Finding a crystal with a chosen electron affinity among films with (11-20) faces

The goal is an electron affinity of 2.505 eV, within 0.070 eV, found among 8 films with (11-20) faces. The electron affinity of each candidate is calculated in turn with HSE06@PBE in GPAW. The crystal structures were relaxed beforehand with PBEsol.

We have the band gap for all candidates from earlier calculations. They are listed here.

```
candidate       crystal structure   film  band gap (eV)
ZnSe(11-20)              wurtzite  6.0 Å          3.326
LiAgF2(11-20)            P6_3/mmc  7.3 Å          3.575
BeO(11-20)               wurtzite  4.0 Å          6.897
Mg2ZnS3(11-20)              P-3m1  7.3 Å          2.663
Al2GaP3(11-20)               P3m1  5.8 Å          1.156
MgCdTeS(11-20)               P3m1  8.6 Å          2.693
Zn2TeSe(11-20)               P3m1  8.3 Å          2.792
AlN(11-20)               wurtzite  9.4 Å          4.301
```

For films with (11-20) faces, the band gap and the electron affinity have mostly moved in opposite directions in earlier results. So we pick candidates with that in mind.

For MgCdTeS(11-20), the first candidate, the calculation gives 3.647 eV. That is above the target. A crystal with a larger band gap should help, so AlN(11-20) (4.301 eV) is next, giving 2.473 eV. Found it after two runs. The search ends.